To find the crystal among 15 crystals of space group Cm that contain selenium whose minimum direct gap is 1.306 eV, within 0.040 eV, the candidates were calculated one by one with GPAW at the r2SCAN+D3(BJ) level. Earlier calculations provide the formation energy of all the candidates, and these values are collected in the following table.

| candidate | formation energy (eV/atom) |
|---|---|
| WMo3Se2S6 | -0.98 |
| Ga5InSe6 | -0.68 |
| BiSb3Se6 | -0.31 |
| In4Bi2Te8Se | -0.36 |
| Hf4Se3S5 | -1.77 |
| Ga2In2Se3S | -0.69 |
| In2TeSe | -0.55 |
| Ga3In3Se4S2 | -0.69 |
| Al8Se5S3 | -0.90 |
| Ga6TeSe5 | -0.63 |
| ZrHfSe2S2 | -1.74 |
| Mo2TeSe2S | -0.70 |
| W2TeSe2S | -0.57 |
| Ga4In2Se3S3 | -0.73 |
| GeSn2Se5S | -0.37 |

Earlier results for crystals of space group Cm that contain selenium show that those with a higher formation energy mostly have a smaller minimum direct gap, and this trend was used to guide the choice of candidates.

The first candidate is Ga4In2Se3S3, whose minimum direct gap comes out as 1.413 eV. Because the last result is too high, Ga6TeSe5 was taken next, as its formation energy of -0.63 eV/atom is higher, and the calculation gives 1.303 eV. Since this result lies within the tolerance, this crystal is the one being looked for, and the search was complete after two runs.